Among 15 crystals that contain scandium, we seek one with an elastic constant C12 of 161 GPa within 4 GPa. The calculations use MACE-MPA-0 as implemented in MACE, one candidate at a time. For each candidate, the mean nearest-neighbour distance is known from previous calculations. These values are shown below.

| candidate | mean nearest-neighbour distance (Å) |
|---|---|
| Sc6TiTe2 (P-62m) | 2.9208 |
| Li2ScTaRh4 (R-3m) | 2.5942 |
| ScAlO3 (R3c) | 1.9281 |
| MgSc4P4O (P-43m) | 2.2018 |
| Sc2AlGa2N5 (R-3m) | 2.1439 |
| NaScTa2O6 (Fm-3m) | 2.1566 |
| LuScO3 (P-3m1) | 2.1714 |
| ScFeO3 (R32) | 2.0402 |
| ScAlIn2O6 (P-6m2) | 2.0199 |
| ScGaBi2O6 (R-3) | 2.1119 |
| MgSc2HfO6 (R3) | 2.0610 |
| Sc2Ga2As3N (I4/mmm) | 2.3591 |
| La3ScN (Pm-3m) | 2.7963 |
| ScBS3 (R-3c) | 1.9769 |
| Y2Sc2GaN5 (R3m) | 2.2953 |

Previous results on crystals that contain scandium indicate that the elastic constant C12 is mostly lower where the mean nearest-neighbour distance is larger. The search relies on this trend.

ScGaBi2O6 is calculated first. The result is 80 GPa.

The result is too low. We therefore pick a crystal with a smaller mean nearest-neighbour distance: ScAlO3, at 1.9281 Å. It gives 160 GPa.

The target, 161 GPa, is thus met by this crystal. In total the search took two runs.